This record addresses the following question: at which biaxial strain in the (100) plane does the volume per atom of GaIn3S4 (Cm) reach 24.42 Å³, within 0.07 Å³? The answer is determined by calculations with PET-OMat-S+D3(BJ) in UPET. The search is restricted to the computed settings, namely -2, -1, 0, +1 and +2 %.

A first calculation at 0 % gives 25.04 Å³.

As stretching a crystal usually gives it more volume, and the value obtained so far was too high, the search continued with -2 %. The result was 24.37 Å³.

This is within the tolerance, and the search ends here.

An interpolation between the runs places the exact value of 24.42 Å³ near -1.85 %.